The question is which of 9 crystals of space group I4/mmm that contain iridium reaches a maximum zone-centre phonon frequency without LO shift of 168 cm⁻¹ within 6 cm⁻¹. Each candidate gets its own PET-OMat-S calculation in UPET 0.3.1. Below is the bulk modulus of each candidate, taken from earlier calculations.

```
candidate,bulk modulus (GPa)
Pt5Ir4,265.52
Ni2Cu2Ir,192.85
Cu3Ir,180.63
Ir3Ru2Si10,179.54
Cu2Ir,196.58
Ir2RuSi6,179.30
NiIr2Si6,167.08
Ni2Ir3Si10,164.42
CoIr2Si6,162.94
```

In earlier results for crystals of space group I4/mmm that contain iridium, the bulk modulus and the maximum zone-centre phonon frequency without LO shift mostly move in opposite directions, with a higher bulk modulus usually meaning a lower maximum zone-centre phonon frequency without LO shift. This guides my choice. For Ni2Cu2Ir, the first candidate, I get 269 cm⁻¹. Too high, so I move to a higher bulk modulus and pick Cu2Ir (196.58 GPa). The result is 237 cm⁻¹. The result is too high. Next is Pt5Ir4, whose bulk modulus is higher at 265.52 GPa, and it gives 165 cm⁻¹. That matches the target of 168 cm⁻¹, so the search ends here after three runs.